Target volume per atom: 34.3 Å³, within 0.8 Å³. Candidates: 14 crystals of three elements. Calculated one by one, revPBE+D3(BJ), CP2K 2026.2.

Mean atomic mass for all candidates, known beforehand:

| candidate | mean atomic mass (u) |
|---|---|
| Si2SnO6 (C2) | 30.10 |
| MgHgS2 (P4/mmm) | 72.25 |
| CsAuBr3 (I4/mmm) | 113.92 |
| Ca5ZnO6 (P2/m) | 30.15 |
| Mg5Cd2O7 (I4/mmm) | 32.74 |
| Cd4SeS3 (P-43m) | 78.10 |
| SiGeO4 (P6_3mc) | 27.45 |
| Al2SbP (R-3m) | 51.67 |
| Ga2SbP (Cm) | 73.05 |
| CsBC7 (Amm2) | 25.31 |
| ZnGeN2 (P3m1) | 41.51 |
| Ga2AsP (Cm) | 61.34 |
| Cd4Te3Se (P-43m) | 113.93 |
| Cd2As2O7 (C2/m) | 44.24 |

Earlier results on crystals of three elements: mean atomic mass and volume per atom mostly rise together. A higher mean atomic mass usually means a larger volume per atom. This guides which candidate to try.

SiGeO4 first. Result: 19.1 Å³. This is below the target, so a crystal with a higher mean atomic mass is next: Cd4SeS3, with 78.10 u. It gives 25.8 Å³. Under target, so higher mean atomic mass next. Candidate CsAuBr3, mean atomic mass 113.92 u. Result: 34.8 Å³. This is the crystal we were looking for. The search ends.